At which biaxial strain in the (001) plane the basal-plane lattice thermal conductivity at 300 K of LiGeBO4 (I-4) reaches 20.71 W/(m K), within 0.20 W/(m K), is determined below by a series of PBEsol calculations in VASP. The available runs are restricted to the settings -0.8, 0, +0.8 and +1.6 %.

A first calculation at 0 % gives 19.66 W/(m K). This is below the target, and a single run does not show in which direction to move. A second run is therefore made at −0.8 %. It gives 20.79 W/(m K). The value is within the tolerance of the target, so the search stops here, after two runs in total. Interpolation between the runs places exactly 20.71 W/(m K) at about −0.743 %.